## Finding the biaxial strain in the (0001) plane that gives Co3RuSi8 (R-3m) the volume per atom we want

You wanted to know at which biaxial strain in the (0001) plane Co3RuSi8 (R-3m) has a volume per atom of 12.90 Å³, to within 0.03 Å³. I ran r2SCAN in VASP 6.6.1 at several settings to find out. Keep in mind that the calculations can only be done at -1.2, 0, +1.2 and +2.4 %.

I started at 0 %, which gave 13.07 Å³. With the current value too high, and given that stretching a crystal usually gives it more volume, the sensible next step was -1.2 %. It produced 12.88 Å³. This lands close enough to the target of 12.90 Å³, and the search ended after two runs. For exactly 12.90 Å³, interpolating between the runs suggests roughly -1.07 %.